## Finding the biaxial strain in the (0001) plane that gives CuPt (R-3m) a chosen Fermi velocity

At which biaxial strain in the (0001) plane does the Fermi velocity of CuPt (R-3m) reach 6.7 ×10⁵ m/s, within 0.1 ×10⁵ m/s? Calculations with MS2 in GPAW answer this. Before these calculations, the structures were relaxed with PBE. The choice is limited to -1, 0, +1 and +2 %, since these are the only settings at which runs can be made.

Starting at -1 %, the calculation gives 7.5 ×10⁵ m/s. The search began at the edge of the available settings, where the result came out too high. This leaves one direction open, and the run with 0 % gives 7.1 ×10⁵ m/s.

A straight line through the last two runs reaches the target at about +1.0 %. The nearest available setting is +1 %, which gives 6.7 ×10⁵ m/s. The target, 6.7 ×10⁵ m/s, is reached within the tolerance, so the search ends.